Using r2SCAN in VASP, we search for the pressure at which the Fermi velocity of CuPt (R-3m) equals 8.11 ×10⁵ m/s within 0.01 ×10⁵ m/s. You can only run the calculation at the following settings: 0, 1.5, 3 and 6 GPa.

We start at 0 GPa and get 8.03 ×10⁵ m/s.

Our first run sat at the end of the range of settings, and its value came out too low. Only settings on one side remain, so we try 3 GPa next, which gives 8.12 ×10⁵ m/s.

This lies within the tolerance of the target, so no further runs are needed.

For exactly 8.11 ×10⁵ m/s, interpolating between the runs gives a setting of about 2.67 GPa.